The question is which of 9 crystals that contain indium reaches an effective electron mass of 0.21 mₑ within 0.03 mₑ. Calculations with mBEEF in VASP 6.6.1 address one candidate at a time.

Previously calculated band gaps of the candidates are as follows.

```
candidate	structure	band gap (eV)
YScIn2N4	R3m	1.63
InPF6	R-3	5.28
LaInSe3	Pnma	1.32
InAsF6	R-3	4.03
ScAlIn2N4	P2/m	1.32
InSbF6	R-3	3.75
Na4InBH8Cl2O8	P-4m2	4.42
LuScIn2N4	P2/m	2.11
KInSe2	R-3m	1.78
```

Among crystals that contain indium, a larger band gap mostly goes with a larger effective electron mass, according to earlier results. The search uses this.

First candidate: Na4InBH8Cl2O8. Its effective electron mass is 0.58 mₑ. Above target. LuScIn2N4, whose band gap is smaller at 2.11 eV, gives 0.22 mₑ. This crystal is the one sought. Search complete.